Search over biaxial strain in the (100) plane for a target density of Tb2BiO2 (I4/mmm)

The target is a density of 8.574 g/cm³ for Tb2BiO2 (I4/mmm), with a tolerance of 0.040 g/cm³. The setting varied is biaxial strain in the (100) plane, and each point is calculated with PET-OMat-S in UPET. Runs are restricted to -3, -1.5, 0, +1.5 and +3 %, with no intermediate settings possible.

A first calculation at 0 % returns 8.925 g/cm³.

The search moves to +1.5 %, because the value is too high and stretching a crystal usually lowers its density. The result there is 8.746 g/cm³.

A straight line through the two latest results crosses the target at roughly +2.9 %. With +3 % as the nearest available setting, the run gives 8.579 g/cm³.

That matches the target of 8.574 g/cm³ within the tolerance, and the search stops here.